I am looking for the share of Cd replaced by Zn at which the lattice parameter a of Ga2Cd3GeO8 (Cm) comes to 17.76 Å (within 0.04 Å), using SevenNet-0 in SevenNet 0.13.0. My runs are restricted to 0, 33.3, 66.7 and 100 %.

My first calculation was at 100 %. The result is 17.40 Å. First run: extreme setting, value too low. Remaining settings lie on one side. Run at 66.7 % gives 17.66 Å. The change was in the right direction but too small. At 33.3 %, further along, the result is 17.75 Å. This meets the target within the tolerance, so I concluded the search after three runs.